**Choice of a crystal with a prescribed density of states near the Fermi level from films that contain titanium**

To find which of 10 films that contain titanium has a density of states near the Fermi level of 0.35 states/eV per atom within 0.04 states/eV per atom, I calculated the candidates one by one using VASP at the PBEsol level.

The mean nearest-neighbour distance of each candidate is known from earlier calculations and is listed in the following table.

```json
[
  {"candidate": "Ti6HgSn3Pb2(110)", "crystal structure": "–", "film": "7 Å, Pb at the surface", "mean nearest-neighbour distance (Å)": 2.8394},
  {"candidate": "TiPt(100)", "crystal structure": "Pmma", "film": "11.4 Å", "mean nearest-neighbour distance (Å)": 2.6466},
  {"candidate": "TiCoO3(0001)", "crystal structure": "R-3", "film": "18.4 Å", "mean nearest-neighbour distance (Å)": 1.8916},
  {"candidate": "Ti4CN3(11-20)", "crystal structure": "R-3m", "film": "4.5 Å", "mean nearest-neighbour distance (Å)": 2.0506},
  {"candidate": "Ti6SnPb(0001)", "crystal structure": "–", "film": "10 Å, Sn at the surface", "mean nearest-neighbour distance (Å)": 2.7819},
  {"candidate": "TiTaC2(10-10)", "crystal structure": "R-3m", "film": "3.6 Å", "mean nearest-neighbour distance (Å)": 2.0530},
  {"candidate": "TiPt3(111)", "crystal structure": "Cu3Au type", "film": "6.8 Å", "mean nearest-neighbour distance (Å)": 2.6919},
  {"candidate": "TiVO4(100)", "crystal structure": "P-42_1m", "film": "4.6 Å", "mean nearest-neighbour distance (Å)": 1.7954},
  {"candidate": "TiW(010)", "crystal structure": "Cmmm", "film": "9.0 Å", "mean nearest-neighbour distance (Å)": 2.6585},
  {"candidate": "Ti11Ta2(0001)", "crystal structure": "–", "film": "12 Å, Ta at the surface", "mean nearest-neighbour distance (Å)": 2.6183}
]
```

The choice was guided by earlier results for films that contain titanium, in which a larger mean nearest-neighbour distance mostly came with a higher density of states near the Fermi level.

A first calculation for TiCoO3(0001) gave 0.68 states/eV per atom. To bring the value down, I chose TiVO4(100), whose mean nearest-neighbour distance is smaller at 1.7954 Å. Its result was 0.38 states/eV per atom. With this result inside the tolerance, this crystal is the one sought, found after two runs.